# Finding the thickness of a film with (11-20) faces that gives ZnHgSe2 (R3m) a target band gap

We want the band gap of ZnHgSe2 (R3m) to come to 1.09 eV, give or take 0.04 eV, and we look for the thickness of a film with (11-20) faces that does this. Each run is an LDA calculation in CP2K. The available settings are 4.1, 6.2, 8.3 and 10.4 Å, and no others can be used for a run.

The first run, at 10.4 Å, gives 0.88 eV. With the first run at one end of the range giving too low a value, the search can only continue toward the other end. The next step is 8.3 Å, which yields 1.09 eV. This matches the target of 1.09 eV within the tolerance, so the search stops after two runs.